The search covers 11 films with (111) faces, with the goal of a work function of 5.0 eV within 0.1 eV. One candidate at a time is calculated with PBE, run in VASP 6.6.1. For each candidate, the mean nearest-neighbour distance has been computed before. The following table lists these values.

| candidate | crystal structure | film | mean nearest-neighbour distance (Å) |
|---|---|---|---|
| ZnAl3(111) | Cu3Au type | 13.9 Å | 2.8285 |
| K3In(111) | – | 12 Å, In at the surface | 3.9168 |
| Ni(111) | fcc | 12.2 Å | 2.4710 |
| Pd(111) | fcc | 15.9 Å | 2.7831 |
| FeNi3(111) | Cu3Au type | 8.2 Å | 2.4514 |
| GdTl3(111) | Cu3Au type | 5.5 Å | 3.1805 |
| AlGaAu(111) | – | 7 Å, Al at the surface | 2.6245 |
| Ag(111) | fcc | 19.2 Å | 2.9155 |
| MnPt3(111) | Cu3Au type | 6.8 Å | 2.7497 |
| Al3Ni(111) | Cu3Au type | 8.9 Å | 2.6104 |
| K(111) | – | 12 Å, K at the surface | 4.4428 |

Earlier results for films with (111) faces show that those with a larger mean nearest-neighbour distance mostly have a smaller work function. This trend guides the choice of the next candidate. The first candidate is Al3Ni(111), and its work function comes out as 4.1 eV. To raise the value toward the target, we move to a smaller mean nearest-neighbour distance with FeNi3(111), whose mean nearest-neighbour distance is 2.4514 Å. Its result is 5.0 eV. The result falls within the tolerance, so this crystal is the one sought, found after two runs.